### Formation energy across crystals that contain aluminium: looking for a match

I am searching 13 crystals that contain aluminium for a formation energy of -0.5456 eV/atom, within 0.0400 eV/atom, calculating one candidate at a time with PET-OMat-S in UPET 0.3.1.

From earlier calculations I already have the mean nearest-neighbour distance of each candidate:

```
candidate   structure  mean nearest-neighbour distance (Å)
AlNiCu           I4mm                               2.4761
AlGa2InSb4         P1                               2.7135
YSc2AlN4         Cmmm                               2.2153
LaCeAl2Si2       Imm2                               2.7002
Ti4AlGaC2       P-6m2                               2.3011
YAl2SiGe         P3m1                               2.6085
AlAuS2           P3m1                               2.3841
TiAlCu6          Pmm2                               2.5583
Sc3Al2InN6         Cm                               2.1473
TiAl8Cu3         C222                               2.5819
LiAlS2           P3m1                               2.2434
Al14NiPt         Cmmm                               2.7321
YAl4N5         I4/mmm                               1.9833
```

Among crystals that contain aluminium, a larger mean nearest-neighbour distance has mostly gone with a higher formation energy in earlier results, so I let that guide the choice. I started with YAl4N5 and got -1.1187 eV/atom. That is too low, so next is a crystal with a larger mean nearest-neighbour distance: LiAlS2, at 2.2434 Å. It gives -1.1543 eV/atom. I expected LiAlS2 to come closer, but it moved away. The mean nearest-neighbour distance does not tell the whole story. To bring the value up I chose TiAlCu6, whose mean nearest-neighbour distance of 2.5583 Å is larger. Its result is -0.1210 eV/atom. The linear estimate from the last two results is a mean nearest-neighbour distance of about 2.4289 Å. The closest remaining candidate is AlAuS2, at 2.3841 Å, which gives -0.5547 eV/atom. That matches -0.5456 eV/atom within tolerance, so I have my crystal.